# Selecting from crystals that contain lead by density

The candidates are 12 crystals that contain lead. The goal is a density of 10.9 g/cm³, within 0.1 g/cm³. Each candidate is calculated separately with SevenNet-l3i5 in SevenNet.

Each candidate's mean atomic mass is available before the search starts. The values are as follows.

```
candidate              mean atomic mass (u)
Ge2Pb5C3 (P3m1)                         122
SiGe2Pb (R3m)                            95
Ge2SnPb (Pmn2_1)                        118
Sr2HfPbO6 (P4/mmm)                       66
BaHf2PbO6 (I4mm)                         80
Ba2PbO4 (I4/mmm)                         78
Li4In2SnPb (R-3m)                        73
PtSiPb (half-Heusler)                   143
HgPbS2 (R-3m)                           118
SiPb6O8 (P6_3mc)                         93
PbZrO3 (Amm2)                            69
Si7PbC8 (P3m1)                           31
```

Earlier results for crystals that contain lead show that those with a higher mean atomic mass mostly have a higher density. This guides the choice of candidates.

The first candidate is SiGe2Pb. Its density comes out as 5.8 g/cm³. The value is too low. PtSiPb is calculated next, because its mean atomic mass of 143 u is higher. The result is 10.9 g/cm³. This crystal meets the tolerance. The search among candidates is complete.